## Target band gap in crystals of space group P4mm

Among 10 crystals of space group P4mm, the target is a band gap of 3.526 eV to within 0.090 eV. Calculations use PBE in GPAW and treat one candidate at a time. Crystal structures were taken from earlier r2SCAN relaxations. The mean atomic mass of each candidate is known in advance:

```json
[
  {"candidate": "ZnPbSe2", "mean atomic mass (u)": 107.6},
  {"candidate": "AlRhRuW", "mean atomic mass (u)": 103.7},
  {"candidate": "ZnPbS2", "mean atomic mass (u)": 84.2},
  {"candidate": "SrCaTi2O6", "mean atomic mass (u)": 31.9},
  {"candidate": "Sr2ZrHfO6", "mean atomic mass (u)": 54.1},
  {"candidate": "BaTiO3", "mean atomic mass (u)": 46.6},
  {"candidate": "NbAlRhRu", "mean atomic mass (u)": 81.0},
  {"candidate": "TaAlRhRu", "mean atomic mass (u)": 103.0},
  {"candidate": "ZnPbO2", "mean atomic mass (u)": 76.1},
  {"candidate": "ZrHfPb2O6", "mean atomic mass (u)": 78.0}
]
```

For crystals of space group P4mm, earlier results indicate that the band gap is mostly smaller where the mean atomic mass is higher. The choice of candidates follows this trend.

Candidate 1, ZrHfPb2O6, yields 2.205 eV. Since the value is below the target, the next candidate has a lower mean atomic mass: Sr2ZrHfO6 at 54.1 u, giving 3.552 eV. This is the crystal the search was looking for.